Question: at which pressure does the density of AlAg (Cmmm) reach 6.850 g/cm³, within 0.030 g/cm³? Calculations with r2SCAN in GPAW answer it. Runs are possible only at 0, 2.5, 5 and 10 GPa.

At 0 GPa, the first result is 6.667 g/cm³.

With the value too low, the search turns to 5 GPa, because pressure raises the density. The run gives 6.984 g/cm³.

The last two runs, joined by a straight line, point to about 2.9 GPa. The next run, at 2.5 GPa, the nearest available setting, gives 6.833 g/cm³.

The result is close enough to the target of 6.850 g/cm³. The search stops here.